We look for the thickness of a film with (11-20) faces that brings the ionisation energy of KCaCO3F (P-6m2) to 6.012 eV, to within 0.004 eV, with r2SCAN calculations run in VASP 6.6.1. Geometries come from an earlier relaxation with PBE. You can run the calculation at 5.2, 7.7, 10.3 and 12.9 Å, but at no other setting.

The first run, at 10.3 Å, gives 6.025 eV.

The value is too high, and with only one run the direction is open, so a second run is made at 12.9 Å. Result: 6.053 eV.

The value moved away from the target, so we turn around and try 5.2 Å, which gives 5.914 eV.

The target falls between the values at 5.2 Å and 10.3 Å. The run at 7.7 Å, between the two, gives 6.014 eV.

The result is close enough to 6.012 eV, and the search ends here.